The search covers 11 films that contain zinc for an ionisation energy of 4.81 eV, within 0.05 eV. Each candidate is run separately with PBE+D3(BJ) in CP2K 2026.2. The geometries used here were relaxed with PBE beforehand. Earlier calculations give the band gap of each candidate:

```json
[
  {"candidate": "ZnCdO2(11-20)", "crystal structure": "R3m", "film": "3.4 Å", "band gap (eV)": 1.560},
  {"candidate": "ZnSnN2(100)", "crystal structure": "Pca2_1", "film": "8.9 Å", "band gap (eV)": 0.170},
  {"candidate": "Li5Zn7Cu2P7(110)", "crystal structure": "–", "film": "14 Å, Cu at the surface", "band gap (eV)": 0.558},
  {"candidate": "MgZn2O3(11-20)", "crystal structure": "P3m1", "film": "9.8 Å", "band gap (eV)": 1.540},
  {"candidate": "MgZn5O6(10-10)", "crystal structure": "P31m", "film": "4.9 Å", "band gap (eV)": 1.897},
  {"candidate": "Mg3ZnO4(010)", "crystal structure": "C2/m", "film": "6.0 Å", "band gap (eV)": 1.370},
  {"candidate": "MgZnO2(11-20)", "crystal structure": "P3m1", "film": "8.2 Å", "band gap (eV)": 2.102},
  {"candidate": "ZnGeN2(100)", "crystal structure": "Pna2_1", "film": "5.5 Å", "band gap (eV)": 1.482},
  {"candidate": "ZnCd2S3(11-20)", "crystal structure": "P3m1", "film": "8.1 Å", "band gap (eV)": 1.857},
  {"candidate": "ZnHgS2(11-20)", "crystal structure": "R3m", "film": "6.0 Å", "band gap (eV)": 1.519},
  {"candidate": "Mg3Zn2O5(010)", "crystal structure": "Immm", "film": "6.4 Å", "band gap (eV)": 2.312}
]
```

Since a larger band gap has mostly meant a higher ionisation energy for films that contain zinc in earlier results, the next candidate is picked by its band gap.

1. Starting with MgZnO2(11-20), the calculated ionisation energy is 5.73 eV.
2. This is too high. The next candidate should have a smaller band gap. Li5Zn7Cu2P7(110), at 0.558 eV, gives 4.83 eV.

That matches the target of 4.81 eV, so this is the crystal sought, found after two runs.